Sought: the pressure that gives KNbO3 (R3m) a band gap of 1.966 eV, within 0.010 eV. All runs were made with PBEsol in VASP. No settings other than 0, 2, 4 and 6 GPa were considered in the calculations.

First, a run at 0 GPa is performed, giving 2.126 eV.

A value that was too high was obtained in the first run, which used one of the two extreme settings. The remaining candidates all lay on one side, and 4 GPa was taken next. The result was 1.970 eV.

The target 1.966 eV is thereby reached within the tolerance, and no further runs were made.